At what strain along [010] under uniaxial stress does the mean nearest-neighbour distance of HfTi7Si8 (Pmmm) reach 2.6170 Å, within 0.0010 Å? Calculations with PBEsol in VASP 6.6.1 answer this. The choice of setting is limited to -1.6, -0.8, 0, +0.8 and +1.6 %.

At +0.8 %, the first result is 2.6313 Å. A value that is too high calls for a change of setting. It is known that stretching a crystal usually moves its atoms apart. This points to 0 %. With 0 %, the value is 2.6243 Å. A linear estimate from the last two runs puts the target near -0.83 %. The run is made at -0.8 %, the closest available setting. The result is 2.6172 Å. That is within the allowed distance from 2.6170 Å. The search is complete.